Calculations with PBEsol in GPAW are used, one candidate at a time, to find which of 14 crystals that contain cobalt has a density of states near the Fermi level of 0.65 states/eV per atom to within 0.04 states/eV per atom.

The table below lists the mean nearest-neighbour distance of each candidate, taken from earlier calculations.

```
candidate    structure  mean nearest-neighbour distance (Å)
Co2Cu        CdI2 type                                 2.42
CoNi2Sn6        I4/mmm                                 2.66
CoAu2Sn          P-6m2                                 2.65
CoMo2         fluorite                                 2.46
CoPd3Si2Ge2         Pm                                 2.39
Co2NiPt           Cmmm                                 2.53
CoNiGe2         Pmc2_1                                 2.32
Co3Si2Ge          Cmmm                                 2.38
Ti2CoMo         P4/mmm                                 2.62
HfV2Co2         I4/mmm                                 2.40
LiCo2Si        Heusler                                 2.35
MnFe3Co2         P-3m1                                 2.43
CoPt           WC type                                 2.62
MnFeCo3Pd3        P2/m                                 2.56
```

Within crystals that contain cobalt, earlier results show that the density of states near the Fermi level is mostly higher where the mean nearest-neighbour distance is larger. This tendency guides the selection.

With CoNiGe2 as the first candidate, the result is 0.35 states/eV per atom. With the value too low, MnFe3Co2 follows, having a larger mean nearest-neighbour distance of 2.43 Å. It gives 0.97 states/eV per atom. The last two results, joined by a straight line, point to a mean nearest-neighbour distance of about 2.37 Å. With 2.38 Å, Co3Si2Ge comes closest of the remaining candidates. Its result is 0.84 states/eV per atom. Too high a result points to a smaller mean nearest-neighbour distance, and LiCo2Si, at 2.35 Å, is calculated next, yielding 0.64 states/eV per atom. With this result inside the tolerance, the search among crystals ends after four runs.